Finding a crystal with a set density among crystals of three elements

There are 11 candidates, all crystals of three elements. The goal is a density of 5.885 g/cm³, with a tolerance of 0.300 g/cm³. Calculations use r2SCAN in VASP, one crystal at a time.

For every candidate, the mean atomic mass is already known:

```
candidate           mean atomic mass (u)
Y5Mo2O12 (C2/m)                     43.6
Ta3NbW4 (Pmmm)                     171.4
GaAl3As4 (Cc)                       56.3
NbTeF2 (P4/mmm)                     64.6
TiZnO3 (I4/mcm)                     32.2
Ga3In2Sb5 (R3m)                    104.8
Al2AsN (P-4m2)                      35.7
HfTiSe4 (I4_1/amd)                  90.4
Zr3NbC4 (Pm-3m)                     51.8
Rb2TeCl6 (Fm-3m)                    56.8
LaGaPt (P-62m)                     134.6
```

Earlier results for crystals of three elements show a trend. Those with a higher mean atomic mass mostly have a higher density. This guides the choice.

1. Candidate one is GaAl3As4. Result: 4.091 g/cm³.
2. Too low. NbTeF2, with a higher mean atomic mass of 64.6 u, comes next. It yields 4.790 g/cm³.
3. The result is too low. Next is HfTiSe4, with a higher mean atomic mass (90.4 u). It gives 5.827 g/cm³.

This crystal fits the requirement. No further candidates are needed.